Among 8 films that contain palladium, which one reaches a density of states near the Fermi level of 0.449 states/eV per atom within 0.040 states/eV per atom? The density of states near the Fermi level is calculated for a single candidate at a time, using optB88-vdW in CP2K.

Before starting, we gather the mean nearest-neighbour distances of the candidates from earlier calculations, as shown in the table below.

\begin{tabular}{lrrr}
\hline
candidate & crystal structure & film & mean nearest-neighbour distance (Å) \\
\hline
SrPd2As2(100) & I4/mmm & 6.5 Å & 2.662 \\
Pd2Pt(110) & – & 8 Å, Pt at the surface & 2.713 \\
Ni5Pd5Pt2Si5Ge3(100) & – & 8 Å, Pt at the surface & 2.354 \\
CuPd2(110) & – & 8 Å, Cu at the surface & 2.599 \\
Ni3PdSi4(001) & – & 11 Å, Pd at the surface & 2.294 \\
Zr2Ni5Pd5Si5Ge3(100) & – & 8 Å, Zr at the surface & 2.396 \\
Ta2Ni5Pd5Si5Ge3(100) & – & 8 Å, Ta at the surface & 2.386 \\
AgPd2(110) & – & 8 Å, Ag at the surface & 2.788 \\
\hline
\end{tabular}

To choose the next candidate, we rely on a trend seen in earlier results for films that contain palladium: a larger mean nearest-neighbour distance mostly comes with a higher density of states near the Fermi level. We start with CuPd2(110), which gives 1.385 states/eV per atom. Too high, so we move to a smaller mean nearest-neighbour distance and try Ni5Pd5Pt2Si5Ge3(100) (2.354 Å). Its result is 0.542 states/eV per atom. Drawing a straight line through the last two points, we expect the target at a mean nearest-neighbour distance of roughly 2.327 Å. Ni3PdSi4(001), with 2.294 Å, is nearest among those left. Its result is 0.339 states/eV per atom. No untried candidate has a mean nearest-neighbour distance between 2.294 Å and 2.354 Å, which is where the results so far and the search rule place the wanted crystal. The search therefore closes here, after three runs, with Ni5Pd5Pt2Si5Ge3(100)'s 0.542 states/eV per atom as the closest result.